This section describes a search: at which biaxial strain in the (001) plane does the volume per atom of GaAs (zinc blende) come to 22.432 Å³, within 0.040 Å³? The calculations were done with PBEsol, using SIESTA 5.4.2. Keep in mind that calculations can be run only at -3, -2, -1 and 0 %, so the answer has to be one of these settings.

We start at −2 % and obtain 22.678 Å³. The result so far is too high, and stretching a crystal usually gives it more volume. On that basis the search continues with −3 %, which returns 22.407 Å³.

With this result inside the tolerance, the search is complete. It took two runs in total. If we interpolate between the runs, the setting for exactly 22.432 Å³ comes out at about −2.91 %.